## Determination of the biaxial strain in the (100) plane at which AlGa4InAs2P4 (Cm) attains a specified density

This entry determines, by calculations with GFN1-xTB in tblite, the biaxial strain in the (100) plane that brings the density of AlGa4InAs2P4 (Cm) to 4.081 g/cm³ within 0.010 g/cm³. Results can be obtained at -2, -1, 0, +1 and +2 % and at no other setting.

The first calculation, at 0 %, yields 4.193 g/cm³. The last value was too high, and stretching a crystal usually lowers its density. Accordingly, +2 % is tried next and yields 4.078 g/cm³.

The result meets the target within the tolerance, and the search stops here, after two runs. By interpolation between runs, the setting for exactly 4.081 g/cm³ is roughly +1.95 %.